The question here is which biaxial strain in the (001) plane gives BiSCl (Pnma) a band gap of 1.544 eV, within 0.005 eV. We calculate the band gap with LDA, using CP2K 2026.2. For this question, the available settings are -1, -0.5, 0, +0.5 and +1 %, and we cannot compute any values in between.

The search starts at 0 %, where the result is 1.567 eV.
Because the result is too high and one run gives no direction, we add a run at +0.5 %, which yields 1.547 eV.
The search stops here, with two runs in total, because this value matches 1.544 eV closely enough.